**Determination of the biaxial strain in the (001) plane required for a target volume per atom in TiN (rock salt)**

The aim was to identify the biaxial strain in the (001) plane at which TiN (rock salt) has a volume per atom of 9.106 Å³, within 0.030 Å³. To this end, LDA calculations were carried out with VASP 6.6.1. Only the settings -4.5, -3, -1.5 and 0 % could be sampled in the calculations.

The search was started at -3 %, where 8.672 Å³ was found. The value obtained so far was too low. Since stretching a crystal usually gives it more volume, the search moved to -1.5 %, which gave 8.888 Å³. A straight line through the last two runs reaches the target at about 0.0 %. The nearest available setting, 0 %, gave 9.107 Å³. With this value, the target is reproduced within the tolerance, and the search was terminated.